Finding the pressure at which SnBi2P2I2 (R3m) reaches a target lattice parameter c

At which pressure does the lattice parameter c of SnBi2P2I2 (R3m) reach 43.8625 Å, within 0.0700 Å? Calculations with PBE+D3(BJ) in Quantum ESPRESSO answer this. Runs can only be done at 0, 1.5, 3 and 6 GPa. Nothing in between is available.

Starting at 0 GPa, the calculation returns 44.3613 Å.

We know that pressure usually shortens the lattice parameters. With the value so far too high, the next setting to try is 1.5 GPa. It gives 43.8697 Å.

That is close enough to the target of 43.8625 Å, so the search stops here after two runs.